Density of Ta3Nb2C5 (C2/m) as a function of biaxial strain in the (010) plane

For Ta3Nb2C5 (C2/m), which biaxial strain in the (010) plane gives a density of 11.501 g/cm³? Within 0.030 g/cm³ is close enough. Calculations with PET-OMat-S in UPET will tell. The available settings are -2.4, -1.2, 0, +1.2 and +2.4 %. No others can be run.

The first run is at 0 %. It gives 11.575 g/cm³. So far the value is too high. Since stretching a crystal usually lowers its density, the search moves to +2.4 %. The result is 11.220 g/cm³. Somewhere between 0 % and +2.4 % the target is reached. The next run, at +1.2 %, gives 11.400 g/cm³. The target of 11.501 g/cm³ lies between the results for 0 % and +1.2 %. These are neighbouring settings. Neither result is within the tolerance. The closest is 0 %, at 11.575 g/cm³. A straight line between the two reaches the target at about +0.5 %.